Here 9 films with (0001) faces are checked one at a time for a work function of 4.213 eV, to within 0.030 eV, using r2SCAN in VASP.

Here is the mean nearest-neighbour distance of each candidate, from earlier calculations.

| candidate | crystal structure | film | mean nearest-neighbour distance (Å) |
|---|---|---|---|
| WMo2(0001) | CdI2 type | 10.9 Å | 2.5995 |
| Ti3N2(0001) | R-3c | 4.8 Å | 1.9433 |
| TiNi3(0001) | P6_3/mmc | 14.4 Å | 2.4636 |
| ScCd3(0001) | P6_3/mmc | 12.0 Å | 3.0248 |
| CrSi2(0001) | P6_222 | 10.5 Å | 2.3959 |
| Zr3N2(0001) | R-3c | 7.8 Å | 2.1509 |
| LiAg(0001) | – | 10 Å, Ag at the surface | 2.7023 |
| NbSi2(0001) | P6_222 | 10.9 Å | 2.5756 |
| Al4CoIr2(0001) | R-3m | 19.9 Å | 2.4906 |

Among films with (0001) faces, a larger mean nearest-neighbour distance has mostly gone with a smaller work function in earlier results. That guides the choice here. The search opens with Ti3N2(0001), whose work function is 4.655 eV. That is too high, so next is a crystal with a larger mean nearest-neighbour distance. This is CrSi2(0001), at 2.3959 Å, and it gives 4.206 eV. That matches 4.213 eV within the tolerance, so this is our crystal.